The search here runs through 9 crystals of space group P4/mmm that contain sulfur, looking for a lattice parameter a of 4.367 Å within 0.030 Å. Each candidate is calculated in turn with LAK, using VASP. Already on hand for all candidates is the mean atomic mass, given below.

| candidate | mean atomic mass (u) |
|---|---|
| Pb2SeS | 131 |
| Mg3ZnS4 | 33 |
| CdPbS2 | 96 |
| SnPbSO2 | 78 |
| Pb2TeS | 144 |
| MgCdS2 | 50 |
| CrSO6 | 23 |
| TiPbSO2 | 64 |
| HfPbSO2 | 90 |

Previous results offer a hint for crystals of space group P4/mmm that contain sulfur: where the mean atomic mass is higher, the lattice parameter a is mostly larger too. Starting with CdPbS2, the calculation gives 4.139 Å. To bring the value up, a crystal with a higher mean atomic mass is chosen: Pb2SeS, at 131 u. It gives 4.382 Å. That matches the target of 4.367 Å, so this crystal is the one sought.